Among 14 crystals of space group Fm-3m, I looked for a formation energy of -2.036 eV/atom to within 0.100 eV/atom, calculating one candidate at a time with LDA in VASP. Here is the mean nearest-neighbour distance of each candidate, as found in earlier calculations.

| candidate | mean nearest-neighbour distance (Å) |
|---|---|
| Sr2HfPbO6 | 2.2067 |
| La2TiNiO6 | 2.0678 |
| LiHf2BiO6 | 2.1825 |
| Ba6GeSnO2 | 2.8636 |
| K2SnCl6 | 2.6418 |
| Sr2FeI6 | 2.7908 |
| Sr2TiBiO6 | 2.1393 |
| Ba2HfTaO6 | 2.1918 |
| K2TaNbO6 | 2.1426 |
| Ba2ZrSnO6 | 2.2305 |
| K2TiCl6 | 2.5396 |
| Ge3Sn | 2.9679 |
| TaSn2BiO6 | 2.1927 |
| AlW3 | 2.6990 |

Among crystals of space group Fm-3m, earlier results suggest that a larger mean nearest-neighbour distance mostly goes with a higher formation energy. That gave me a way to choose.

The search opens with Sr2HfPbO6, whose formation energy turns out to be -2.884 eV/atom.

The result is below the target, so I picked K2TiCl6, whose mean nearest-neighbour distance is larger at 2.5396 Å. It gives -2.001 eV/atom.

So this is the crystal the search was meant to find.